We search 11 films that contain phosphorus for a minimum direct gap of 1.730 eV, allowing 0.060 eV either way. One candidate at a time, the minimum direct gap is calculated with LDA in SIESTA 5.4.2. The table below gives the mean nearest-neighbour distance for each candidate, taken from earlier calculations.

```
candidate            crystal structure                     film  mean nearest-neighbour distance (Å)
Y3P3Se2O10(100)                      –  10 Å, Se at the surface                                1.740
NaSnP(11-20)                    P6_3mc                    7.7 Å                                2.632
Ga3As2P(11-20)                    P3m1                    5.9 Å                                2.388
Na3P(0001)                    P6_3/mmc                   13.2 Å                                2.830
Ba2PCl(11-20)                     R-3m                    9.1 Å                                3.022
Al2Ga2In2As3P3(100)                  –    8 Å, P at the surface                                2.413
InP(10-10)                    wurtzite                   14.6 Å                                2.509
YPO4(100)                            –   10 Å, O at the surface                                1.663
AlP(10-10)                    wurtzite                    6.7 Å                                2.301
Ga3AsP2(010)                      Imm2                   11.7 Å                                2.354
Al4PN3(11-20)                     P3m1                    6.5 Å                                1.882
```

We can use what earlier results tell us about films that contain phosphorus. In these, the ones with a larger mean nearest-neighbour distance mostly have a smaller minimum direct gap, and this steers the search.

Starting with YPO4(100), we find a minimum direct gap of 5.123 eV.

We are too high, which points to a crystal with a larger mean nearest-neighbour distance. With 2.830 Å, Na3P(0001) fits, and it gives 0.637 eV.

Joining the last two results with a straight line points to a mean nearest-neighbour distance of about 2.546 Å. Among the remaining crystals, InP(10-10) is closest with 2.509 Å. It yields 0.973 eV.

From a straight line through the previous two results, the target should sit at a mean nearest-neighbour distance near 1.786 Å. The best match left is Y3P3Se2O10(100), whose mean nearest-neighbour distance is 1.740 Å, and it gives 1.726 eV.

Y3P3Se2O10(100) comes out at 1.726 eV, which meets the target, so we can stop here after four runs.